# Searching crystals of space group P4/mmm for a target density

Using PET-OMAD-S in UPET, we calculate the density of 11 crystals of space group P4/mmm one after another until one reaches 11.0 g/cm³ within 0.4 g/cm³.

The following table gives the mean atomic mass of each candidate, available before the search.

```
candidate,mean atomic mass (u)
HfAlPd2,104.6
ZnNiAu2,129.5
Ta3Pt5W2,188.6
K2BrCl,48.4
Na2SnPbI6,113.3
CsLiZnF4,40.2
Sr2TiRuO6,42.0
BeHgS2,68.4
BaPbSe2,125.6
YScAl2N4,30.5
CrReO6,41.8
```

For crystals of space group P4/mmm, earlier results link a higher mean atomic mass to a higher density in most cases, which directs the search.

For CrReO6, the first candidate, we obtain a density of 5.6 g/cm³. Being below the target, this points to a crystal with a higher mean atomic mass, and HfAlPd2, at 104.6 u, yields 11.1 g/cm³. With this result, the search finds the crystal that matches the target of 11.0 g/cm³.